This entry searches 9 crystals that contain phosphorus for a minimum optical phonon frequency of 14.3 cm⁻¹, allowing a deviation of 3.0 cm⁻¹. Each candidate is calculated separately with PET-OMat-S in UPET. Listed below is the bulk modulus of each candidate, as found in earlier calculations.

```
candidate	structure	bulk modulus (GPa)
CsZr2P2	I4/mmm	30
AlGeP	P3m1	72
CuPbP2	I-42d	63
AlGa5As3P3	Pmm2	68
Al3AsP2	P-4m2	77
Na6SbPTe8	Amm2	17
Ga5As2P3	Cm	68
Al2PN	Cm	119
Al4GaP5	I-4	80
```

For crystals that contain phosphorus, previous results indicate that the minimum optical phonon frequency is mostly higher where the bulk modulus is higher. The choice of the next candidate is based on this trend.

Starting with Ga5As2P3, one obtains a minimum optical phonon frequency of 67.5 cm⁻¹. Since the value is too high, Na6SbPTe8 is calculated next, its bulk modulus (17 GPa) being lower. The result is 14.4 cm⁻¹. This crystal therefore meets the requirement, and the search ends.